At what biaxial strain in the (0001) plane does the maximum zone-centre phonon frequency without LO shift of AcN (wurtzite) reach 398 cm⁻¹, to within 2 cm⁻¹? This is answered with a series of r2SCAN calculations in VASP 6.6.1. No intermediate settings are available, as runs are limited to -0.75, 0, +0.75 and +1.5 %.

The search begins with a run at 0 %. The result is 388 cm⁻¹. Since the value is too low and one run gives no sense of direction, +0.75 % is tried next. The result is 377 cm⁻¹.

Drawing a straight line through the two most recent points suggests about -0.68 %. The closest setting that can be used is -0.75 %, yielding 398 cm⁻¹. With this value inside the tolerance, the workflow finishes.